Which of 10 point defects in crystals that contain aluminium has a maximum gap near the Fermi level within 0.05 eV of 1.47 eV? Candidates are calculated one by one with PBEsol in the unnamed code.

Earlier calculations give the distance to the site's neighbours for every candidate, as shown in the following table.

| candidate | crystal structure | defect | mean distance to neighbours (Å) |
|---|---|---|---|
| Al2AsP | P3m1 | Ga-doped, cell of 48 atoms | 2.42 |
| Al2GaInN4 | P-42m | Ge-doped, +1% biaxial strain in the (001) plane, cell of 32 atoms | 1.92 |
| YAlO3 | Pnma | Zn-doped, cell of 40 atoms | 2.02 |
| Zn3Al2SnO8 | Cm | Ga-doped, cell of 28 atoms | 1.93 |
| AlGaO3 | Cc | P-doped, cell of 40 atoms | 2.28 |
| AlCuHg2S4 | I-4 | Bi-doped, cell of 40 atoms | 2.75 |
| Al4GaAs5 | Cm | Cd-doped, cell of 50 atoms | 2.58 |
| Mg2AlAgTe4 | I-42m | Sb-doped, cell of 40 atoms | 2.73 |
| AlIn5AsP5 | P3m1 | Cd-doped, cell of 48 atoms | 2.56 |
| AlGa3As2P2 | Cm | Cd-doped, cell of 32 atoms | 2.55 |

The candidates are point defects in crystals that contain aluminium. For such point defects in crystals that contain aluminium, earlier results link a larger distance to the site's neighbours with a smaller maximum gap near the Fermi level in most cases. The choice relies on this link.

The first calculation, for Sb-doped Mg2AlAgTe4, yields a maximum gap near the Fermi level of 1.28 eV. To bring the value up, Cd-doped Al4GaAs5 is calculated next, with a smaller distance to the site's neighbours of 2.58 Å. It yields 1.27 eV. The rule of thumb fails for Cd-doped Al4GaAs5, whose result lies further from the target. The distance to the site's neighbours is thus not decisive on its own, and further candidates are calculated. To bring the value up, Cd-doped AlIn5AsP5 is calculated next, with a smaller distance to the site's neighbours of 2.56 Å. It yields 0.57 eV. Against the trend, Cd-doped AlIn5AsP5 moves the result away from the target. The search continues, with distance to the site's neighbours treated as a guide rather than a rule. Since the value is below the target, a crystal with a smaller distance to the site's neighbours is chosen next. This is Ga-doped Al2AsP (2.42 Å), which gives 1.37 eV. The value falls short of the target, so the search moves to a smaller distance to the site's neighbours. P-doped AlGaO3, at 2.28 Å, gives 1.48 eV. This crystal meets the target, which ends the search.